# A target effective hole mass among crystals that contain barium

There are 11 candidates, all crystals that contain barium. The goal is an effective hole mass of 1.24 mₑ, with a tolerance of 0.07 mₑ. Calculations use r2SCAN in VASP, one crystal at a time.

Earlier calculations supply the band gap for each candidate. The table below gives them.

```
candidate,band gap (eV)
BaSr2Si6N2O12 (P-3),5.385
BaMnSbF (P4/nmm),1.088
BaSrPt2O6 (P-6m2),2.028
Ba3In2S3O3 (Imm2),1.027
BaTaNO2 (P4/mmm),0.715
BaTi2SnO7 (Imma),1.697
BaSr2Zr3O9 (P4/mmm),3.785
Ba2SrZr2SnO9 (Cmmm),4.221
BaMoS4 (I4_1/a),1.318
BaSrSn (half-Heusler),0.520
BaZrO3 (I4/m),3.720
```

Earlier results cover crystals that contain barium. In these, the effective hole mass is mostly larger where the band gap is larger. The search uses this as a guide. The first candidate is BaSrPt2O6. Its effective hole mass comes out at 1.89 mₑ. That is too high. The next candidate has a smaller band gap: BaSrSn, at 0.520 eV. It gives 0.60 mₑ. A straight line through the last two results points to a band gap of roughly 1.268 eV. Among those left, BaMoS4 is nearest with 1.318 eV. Its result is 1.28 mₑ. This crystal fits the requirement. No further candidates are needed.